Biaxial strain in its plane and the band gap of Sb2Te2Se (single layer)

We seek the biaxial strain in its plane for which the calculated band gap of Sb2Te2Se (single layer) equals 0.51 eV within 0.02 eV. All runs use PBEsol in VASP. The setting can take only the values -3, -1.5, 0, +1.5 and +3 %, and each run uses one of these.

The search starts at 0 %. The result there is 0.79 eV.

The value is too high. To learn which way it moves, a second run is made at +1.5 %, and the result is 0.65 eV.

A straight line through the last two runs reaches the target at about +3.0 %. The nearest available setting is +3 %, which gives 0.52 eV.

This is within the tolerance, so the search ends.